The task is to find the share of Se replaced by S at which HfSe2 (single layer) has a mean nearest-neighbour distance of 2.551 Å, to within 0.006 Å. The mean nearest-neighbour distance is calculated with PBEsol in VASP. Keep in mind that the crystal can be computed at 0, 25, 62.5, 87.5 and 100 % only.

At 100 %, the first calculation gives 2.527 Å.
Next comes 87.5 %, which gives 2.533 Å. It is chosen because the first run, made at the extreme setting, gave a value that was too low, so only settings on the opposite side are left to try.
A linear estimate based on the last two runs gives about 50 %. Running at the nearest setting, 62.5 %, yields 2.554 Å.
That result is close enough to 2.551 Å, and the search stops after three runs.